## Tuning the mean nearest-neighbour distance of ReMo3Se3S5 (Pm) through the share of Se replaced by Te

To see where the mean nearest-neighbour distance of ReMo3Se3S5 (Pm) comes to 2.45 Å within 0.01 Å, I varied the share of Se replaced by Te and calculated each case with LDA in SIESTA. Runs are possible only at 0, 33.3, 66.7 and 100 %.

Starting at 33.3 %, I got a value of 2.43 Å. Since the value was too low and one run says nothing about the direction, I checked 100 % too and found 2.47 Å. The last two runs, joined by a straight line, point to about 67 %. I went with 66.7 %, the closest I could do, which gave 2.45 Å. This meets the target of 2.45 Å within the tolerance, and I ended the search after three runs.